Among 16 crystals of space group I4/mmm that contain iron, the aim is to find one with a mean nearest-neighbour distance of 2.44 Å, within 0.02 Å, by calculating the mean nearest-neighbour distance with PBE in GPAW for one candidate after another.

The following table gives the known mean atomic mass of each candidate.

| candidate | mean atomic mass (u) |
|---|---|
| AlGa2Fe9 | 56 |
| KFe2As2 | 60 |
| LaFe2P2 | 63 |
| MnFe3Ni4 | 57 |
| AlFe2Mo | 59 |
| Fe2Ni | 57 |
| LaFe2Ge2 | 79 |
| CaFe2P2 | 43 |
| Fe | 56 |
| Fe2O3 | 32 |
| BaFe2As2 | 80 |
| SrFe2P2 | 52 |
| VFe2Sn | 70 |
| YFe2Si2 | 51 |
| CaFe2As2 | 60 |
| Be12Fe | 13 |

Earlier results for crystals of space group I4/mmm that contain iron show that those with a higher mean atomic mass mostly have a larger mean nearest-neighbour distance, which guides the choice among these candidates.

To begin with, Fe2O3 is calculated and yields 1.91 Å. Too low a result calls for a higher mean atomic mass, and BaFe2As2, with 80 u, gives 2.55 Å. Linear estimation from the last two results suggests a mean atomic mass of about 72 u. Nearest among those left is VFe2Sn, with 70 u, which gives 2.61 Å. Here the rule of thumb fails: VFe2Sn moved the result away from the target, and the mean atomic mass is clearly not all that counts. The search proceeds. Since the result is too high, the next candidate has a lower mean atomic mass. This is AlGa2Fe9, at 56 u, and it gives 2.50 Å. On a straight line through the two latest results, the target lies near a mean atomic mass of 48 u. Among the remaining candidates, YFe2Si2 (51 u) is closest and yields 2.44 Å. Since this is within the tolerance of the target value, this crystal is the one that was looked for, found after five runs.